To find, among 13 sheets that contain selenium, the one with an effective electron mass of 0.19 mₑ, within 0.02 mₑ, I calculated the candidates one by one using PBEsol in VASP 6.6.1. Earlier calculations give the minimum direct gap for every candidate, and I have collected these in the following table.

```
candidate      minimum direct gap (eV)
PdSe2                             1.48
In2Sb2Te2SeS3                     1.26
AlGaAu2Te2Se2                     0.59
InBi2SbSe6                        1.15
BiAs5Te7Se2                       0.60
Sb2TeSe2                          0.93
Mo3Se2S4                          1.74
CdBiSe2Cl                         0.77
GeSnBi4Se8                        0.87
Ge5SnTe3Se3                       0.72
In4TeSe2S                         1.29
Mo2TeSe2S                         1.42
AlGaIn2Te2Se2                     1.18
```

Among sheets that contain selenium, a larger minimum direct gap has mostly gone with a larger effective electron mass in earlier results, which helped decide which candidate to try.

My first choice was InBi2SbSe6, and its effective electron mass turned out to be 0.16 mₑ. To bring the value up, the next candidate needed a larger minimum direct gap, so I took AlGaIn2Te2Se2 (1.18 eV), which gave 0.18 mₑ. That makes this crystal the one being looked for, and the search stops here.